# Finding the strain along [1-100] under uniaxial stress that gives MoN (NiAs type) a target mean nearest-neighbour distance

We look for the strain along [1-100] under uniaxial stress at which MoN (NiAs type) has a mean nearest-neighbour distance of 2.1547 Å, within 0.0006 Å, and run PET-OMAD-S calculations in UPET to find it. For this question, the data set offers runs at -2, -1, 0, +1 and +2 % and nowhere else.

The search begins at +1 %, which gives 2.1601 Å.

Because the value is too high and stretching a crystal usually moves its atoms apart, the search chooses -1 % next. That run returns 2.1551 Å. The target, 2.1547 Å, is reached within the tolerance, and the search stops.